### Finding the pressure that gives W4TeSe4S3 (P3m1) its target volume per atom

We want the pressure at which the volume per atom of W4TeSe4S3 (P3m1) comes to 19.469 Å³, give or take 0.040 Å³. Calculations with r2SCAN+D3(BJ) in VASP 6.6.1 should tell us. Keep in mind that the calculations can only be done at 0, 0.5, 1, 1.5 and 2 GPa.

First up is 0 GPa, giving 20.080 Å³.
So far the result is too high. We know that pressure lowers the volume per atom, so that points to 1 GPa as the next setting. It gives 19.667 Å³.
The straight line through the two most recent runs hits the target around 1.48 GPa. At 1.5 GPa, the nearest available setting, we get 19.493 Å³.
Good enough: it is inside the tolerance band around 19.469 Å³, so no further runs are needed.